Adjusting share of Y replaced by Ti to set the Debye temperature of YN (rock salt)

Calculations with PBEsol in VASP were used to find the share of Y replaced by Ti that brings the Debye temperature of YN (rock salt) to 679.71 K within 10.00 K. Within this data set, the setting takes the values 0, 25, 50, 75 and 100 % only.

The first run, at 50 %, gives 748.51 K. The value is too high. To determine the direction of change, a second run at 75 % was made, which gives 823.09 K. A linear estimate based on the last two runs gives about 27 %. Of the available settings, 25 % is closest. It yields 686.59 K. The result agrees with the target of 679.71 K within the tolerance, so no further runs were made.